For LiC (Immm), the strain along [001] under uniaxial stress giving a volume per atom of 11.96 Å³ within 0.02 Å³ is located with PBE calculations in GPAW. Results can be obtained at -1.5, 0, +1.5 and +3 % and at no intermediate or additional settings.

Starting at 0 %, the result is 11.84 Å³. It is known that stretching a crystal usually gives it more volume. With the current value too low, +1.5 % was therefore chosen next, and 11.97 Å³ was obtained. This result lies within the tolerance of the target value, so no further runs were made. An exact 11.96 Å³ would correspond to about +1.38 %, as interpolated between the runs.